The goal is a crystal with a mean nearest-neighbour distance of 2.090 Å. A deviation of up to 0.030 Å is accepted. There are 10 crystals of space group P-4m2 that contain phosphorus to choose from. We calculate them one by one with PET-MAD-S 1.6 in UPET 0.3.1. The table below gives the known mean atomic mass of each candidate.

```json
[
  {"candidate": "In4Sb3P", "mean atomic mass (u)": 106.94},
  {"candidate": "B2PN", "mean atomic mass (u)": 16.65},
  {"candidate": "KNaPbP2", "mean atomic mass (u)": 66.25},
  {"candidate": "InBP2", "mean atomic mass (u)": 46.89},
  {"candidate": "B2SbP", "mean atomic mass (u)": 43.59},
  {"candidate": "In2SbP", "mean atomic mass (u)": 95.59},
  {"candidate": "Ga2AsP", "mean atomic mass (u)": 61.34},
  {"candidate": "RbInPbP2", "mean atomic mass (u)": 93.89},
  {"candidate": "GaInAsP", "mean atomic mass (u)": 72.61},
  {"candidate": "AlInAsP", "mean atomic mass (u)": 61.92}
]
```

Among crystals of space group P-4m2 that contain phosphorus, earlier results link a higher mean atomic mass to a larger mean nearest-neighbour distance in most cases. This guides the search. For AlInAsP, the first candidate, the mean nearest-neighbour distance is 2.477 Å. This is too high. So a crystal with a lower mean atomic mass is next: B2SbP, with a mean atomic mass of 43.59 u. It gives 2.073 Å. The crystal matches the target within the tolerance. The search ends.